**Strain along [110] under uniaxial stress as a control on the density of SiO2 (rutile)**

At which strain along [110] under uniaxial stress does the density of SiO2 (rutile) come to 4.243 g/cm³, within 0.007 g/cm³? Calculations with LDA in VASP are used to answer this. Only the settings -2, -1, 0, +1 and +2 % were available for the runs.

At 0 %, the first run yields 4.308 g/cm³. So far the result is too high, and because stretching a crystal usually lowers its density, the search moves to +2 %. There the calculation gives 4.240 g/cm³. Here the target of 4.243 g/cm³ is met within the tolerance, after two runs in total.